## Finding the share of Mg replaced by Sb that gives Mg2PN3 (Cmc2_1) the right distance to the site's neighbours

The question is which share of Mg replaced by Sb gives Mg2PN3 (Cmc2_1) a distance to the site's neighbours of 2.4750 Å, within a tolerance of 0.0200 Å. Each step is a calculation with PET-OMat-S+D3(BJ), carried out in UPET. Runs are available at 0, 6.25, 12.5 and 25 % and at no other settings.

At 12.5 %, the opening run comes out at 2.4255 Å. Too low, then. With just one result there is no telling which way to turn, so the search tries 6.25 % next and obtains 2.3378 Å.

The result moved the wrong way, and a run on the other side at 25 % gives 2.4788 Å. That is within the tolerance, so the search ends there, after three runs. Interpolation suggests that precisely 2.4750 Å corresponds to a setting of about 24.11 %.